At which biaxial strain in the (001) plane does the strain normal to the plane of Ge3SnO8 (Pmmm) reach 0.771 %, within 0.100 %? This is answered here by calculations with rigid-ion Morse in LAMMPS 22 Jul 2025. For reference, the available settings are -3, -1.5, +1.5 and +3 %, and no others.

We begin at +3 %, which gives -1.289 %. The current value is too low. From physics, a crystal that is stretched in a plane usually gets thinner across it, so the search steps to -1.5 %. This gives 0.736 %. That is close enough to the target of 0.771 %, and the search stops here.